### Search over strain along [001] under uniaxial stress for a target volume per atom in ZrTi3N4 (Pm-3m)

The aim is to determine the strain along [001] under uniaxial stress for which ZrTi3N4 (Pm-3m) attains a volume per atom of 10.61 Å³, within a tolerance of 0.01 Å³. The calculations are carried out in SIESTA with RPBE. Calculations are available only at the following settings: -2, -1, 0, +1 and +2 %.

The first run, at 0 %, gives 10.55 Å³. So far the result is too low. It is known that stretching a crystal usually gives it more volume. The search therefore moves to +2 %, which yields 10.67 Å³.

Linear estimation from the two latest results suggests a setting of about +1.0 %. The nearest one available, +1 %, returns 10.61 Å³. This is close enough to the target of 10.61 Å³ to satisfy the tolerance. The search therefore ends, having required three runs.